**Tuning the transverse speed of sound of GaAlSb2 (Cm) by share of Sb replaced by As**

The study seeks the share of Sb replaced by As at which GaAlSb2 (Cm) has a transverse speed of sound of 2.85 km/s, within 0.03 km/s. We run PBE in VASP to find it. Runs are available at 0, 25, 50, 75 and 100 % and at no other setting.

We start at 0 % and obtain 2.46 km/s.

Because the first run sits at an extreme setting and falls short of the target, every remaining candidate lies on one side of it. The next run uses 25 % and yields 2.58 km/s.

The last two runs define a straight line that hits the target at about 81 %. We calculate at the nearest available setting, 75 %, which gives 2.87 km/s.

The value is close enough to the target, so the search concludes after three runs.